## Which of the crystals that contain indium has the wanted formation energy

The task is to find, among 10 crystals that contain indium, one with a formation energy of −0.262 eV/atom, give or take 0.020 eV/atom. Each candidate is calculated in turn with PBE in the unnamed plane-wave code. The following table shows the mean nearest-neighbour distance of each candidate. These values come from earlier calculations.

\begin{tabular}{lrr}
\hline
candidate & structure & mean nearest-neighbour distance (Å) \\
\hline
LaNbInC & P6\_3mc & 2.530 \\
CuInS2 & P6\_3/mmc & 2.265 \\
Ga3InAs4 & Cm & 2.510 \\
MgIn5 & P-62m & 3.319 \\
ZrHf3In6Au6 & I-42m & 3.032 \\
AlIn2SbP2 & I4mm & 2.625 \\
Ta6In5 & P6\_3/mmc & 2.855 \\
GaInGeSe4 & I-4m2 & 2.646 \\
In4Au & I4/mmm & 3.158 \\
YSc2In2N5 & R3m & 2.312 \\
\hline
\end{tabular}

Past calculations on crystals that contain indium point to a trend. A larger mean nearest-neighbour distance mostly comes with a higher formation energy. This guides the choice of candidates.

1. The first candidate is YSc2In2N5. Its formation energy comes out at −0.923 eV/atom.
2. The result falls short. We turn to a crystal with a larger mean nearest-neighbour distance: ZrHf3In6Au6, at 3.032 Å. Its result is −0.273 eV/atom.

The result falls within the tolerance. This is the crystal the search set out to find.